The volume per atom of LaAlO3 (I4/mcm) as a function of biaxial strain in the (001) plane: locating a target value

Aim of this experiment: find the biaxial strain in the (001) plane that brings the volume per atom of LaAlO3 (I4/mcm) to 11.18 Å³ (tolerance 0.03 Å³). Method: PBE, as implemented in VASP. The runs can only be carried out at the following settings: 0, +1, +2 and +3 %.

The first run, at 0 %, gives 11.13 Å³.

Known from physics: stretching a crystal usually gives it more volume. With the current value too low, the search moves to +1 % and obtains 11.27 Å³.

The target of 11.18 Å³ is enclosed by the results for 0 % and +1 %, two neighbouring settings, but the tolerance is met by neither. The nearer result belongs to 0 % and is 11.13 Å³. If one joins the two results by a straight line, it crosses the target at about +0.4 %.